## Reaching a wanted band gap in Cs3Rb2KBr3Cl3 (Cmm2): a scan of the biaxial strain in the (010) plane

The aim is to find the biaxial strain in the (010) plane at which the band gap of Cs3Rb2KBr3Cl3 (Cmm2) reaches 4.76 eV, within 0.01 eV. Calculations with r2SCAN in Quantum ESPRESSO are used to answer this. The crystal structures had been relaxed with PBE before these calculations. At settings other than 0, +1.2, +2.4 and +3.6 %, no runs could be done.

The search begins at +2.4 %, and the result there is 4.68 eV.

This lies below the target. To find out which way to go, a second run is made at +1.2 %, and it gives 4.76 eV. The difference from the target is within the tolerance, and the search was complete after two runs.